**The effective electron mass across crystals that contain scandium: looking for a given value**

Among 8 crystals that contain scandium, one with an effective electron mass of 0.08 mₑ is wanted. Results within 0.02 mₑ count as a match. The effective electron mass comes from mTASK calculations in VASP, done for one candidate after another. The structures used here come from an earlier relaxation with HSE06.

Earlier calculations provide the band gap of all candidates. These values are listed below.

| candidate | structure | band gap (eV) |
|---|---|---|
| NaScO2 | R-3m | 5.54 |
| LiScO2 | R-3m | 6.03 |
| ScAlGa4In2As8 | Pm | 1.05 |
| ScAuO2 | R-3m | 2.76 |
| CuScO2 | R-3m | 3.20 |
| Sc4AlInN6 | Cmmm | 1.32 |
| Sc2AlN3 | I4/mmm | 1.20 |
| ScAgO2 | R-3m | 3.10 |

We use a trend to guide the search. For crystals that contain scandium, earlier results link a larger band gap to a larger effective electron mass in most cases.

I started with Sc4AlInN6. The calculation gives 0.34 mₑ. The last result is above the target. So I looked for a smaller band gap. ScAlGa4In2As8 has a band gap of 1.05 eV and gives 0.09 mₑ. This crystal meets the target. No further candidates need to be checked.